In this exercise we ask at which strain along [001] under uniaxial stress the density of PbTiO3 (P4mm) reaches 7.12 g/cm³, within 0.01 g/cm³. We answer the question with PBE calculations in ABINIT. The set of possible settings is fixed: runs can be made at 0, +1.2, +2.4 and +3.6 %, but not at any other value.

The first calculation, at 0 %, yields 7.17 g/cm³. Since the value is too high and stretching a crystal usually lowers its density, there is no need to test settings on the other side. The next run, at +2.4 %, produces 7.06 g/cm³. Fitting a straight line through the last two runs, we expect the target at about +1.1 %, so the next run is at +1.2 %, the nearest possible setting. It gives 7.12 g/cm³. That is close enough to the target of 7.12 g/cm³, and the search stops after three runs.